The aim was to find which of 9 crystals of space group I-4m2 has a formation energy of −0.312 eV/atom, within 0.050 eV/atom. Candidates were calculated one after another using SevenNet-0 in SevenNet. The table below lists the mean nearest-neighbour distance of each candidate, taken from earlier calculations.

```
candidate    mean nearest-neighbour distance (Å)
HfCoPtSi2                                 2.4395
LuAgSO                                    2.4545
La2Ga5In5Ni                               2.7755
InGeSbTe4                                 3.0094
Sc3Ge2N3O4                                1.9757
HfVCN                                     2.1406
Sc3Si2N3O4                                1.9273
ScAgSO                                    2.3552
ZrVNiSi2                                  2.4679
```

The search is guided by a trend seen in earlier results for crystals of space group I-4m2. In these, a larger mean nearest-neighbour distance is mostly accompanied by a higher formation energy.

1. InGeSbTe4 was calculated first and gave a formation energy of −0.119 eV/atom.
2. To lower the result, the next candidate needed a smaller mean nearest-neighbour distance. La2Ga5In5Ni, with 2.7755 Å, gave −0.321 eV/atom.

It is therefore the crystal that was looked for. The search required two runs.